This search uses MEAM in LAMMPS to find the strain along [001] under uniaxial stress at which TiPd3 (Cu3Au type) reaches a transverse strain of 0.4 % within 0.1 %. Only a fixed set of settings is available for the runs, namely -1.6, -0.8, +0.8 and +1.6 %.

Our first calculation is at +0.8 %. The result is -0.3 %. The result so far is too low. Since a crystal that is stretched in one direction usually shrinks across it, the next setting should lie on the side that corrects this, so we ran -0.8 %, which gave 0.4 %. That is close enough to the target of 0.4 %, and no further runs were needed. In total the search took two runs.